**Finding the share of Sb replaced by Bi that gives SbSBr (Pnma) the wanted volume per atom**

Using PBE+D3(BJ) in VASP 6.6.1, we look for the share of Sb replaced by Bi at which the volume per atom of SbSBr (Pnma) equals 26.259 Å³ to within 0.040 Å³. Keep in mind that calculations are available only at 0, 25, 50, 75 and 100 %, so the answer has to be one of these settings.

The calculation at 50 % comes out at 26.461 Å³. The value is above the target. With only one point we cannot yet tell the direction, so we try 0 %, which gives 26.056 Å³.

Drawing a straight line through the last two results, we expect the target at about 25 %. The nearest setting we can use is 25 %, and it gives 26.269 Å³. That is within the tolerance, which ends the search after three runs.

For reference, here are all the runs in the order they were carried out.

```
share replaced (%)	volume per atom (Å³)
50	26.461
0	26.056
25	26.269
```